The goal is the strain along [100] under uniaxial stress at which CaSO4 (Cmcm) has a minimum direct gap of 6.529 eV, to within 0.005 eV. Each run uses PBEsol in VASP. The choice of setting is limited to -1.6, -0.8, 0, +0.8 and +1.6 %.

A first calculation at 0 % gives 6.568 eV. The result lies above the target. Which way to move is not yet clear, so a second run follows at -1.6 %. It gives 6.610 eV. A straight line through the last two runs reaches the target near +1.49 %. The nearest available setting is +1.6 %, which gives 6.517 eV. Of the runs at 0 % and +1.6 %, one is above the target and one below. The next run, at +0.8 %, between the two, gives 6.543 eV. +0.8 % and +1.6 % are neighbours, and the target of 6.529 eV falls between their results. Neither is close enough. The better of the two is +1.6 %, at 6.517 eV. Between them, a straight line crosses 6.529 eV at about +1.23 %.